Among 12 crystals of space group I4/mmm, I searched for one with a basal-plane thermal expansion coefficient at 300 K of 16.05 ×10⁻⁶/K, within 1.00 ×10⁻⁶/K. The calculations used PBEsol in Quantum ESPRESSO 7.5, one candidate per run. Earlier calculations give the shear modulus of each candidate. Here they are:

| candidate | shear modulus (GPa) |
|---|---|
| YAu2 | 43.02 |
| Cs2HgO2 | 9.38 |
| Sc3GaN4 | 146.57 |
| HfAu2 | 39.49 |
| Al3Cu | 36.10 |
| TaSi2 | 148.59 |
| Sc2GaN3 | 145.60 |
| Ba2Hg | 10.70 |
| YAg2 | 33.60 |
| MoSi2 | 191.39 |
| Rb2HgO2 | 12.65 |
| YC2 | 44.01 |

I went by a trend seen in earlier results for crystals of space group I4/mmm. Those with a higher shear modulus mostly have a smaller basal-plane thermal expansion coefficient at 300 K. The first candidate is TaSi2. Its basal-plane thermal expansion coefficient at 300 K comes out as 6.99 ×10⁻⁶/K. Too low, so I picked Sc3GaN4, whose shear modulus is lower at 146.57 GPa. Its result is 12.47 ×10⁻⁶/K. That is too low. So the next candidate has a lower shear modulus: Sc2GaN3, at 145.60 GPa. It gives 15.13 ×10⁻⁶/K. That matches the target of 16.05 ×10⁻⁶/K. The search ends with this crystal, after three runs.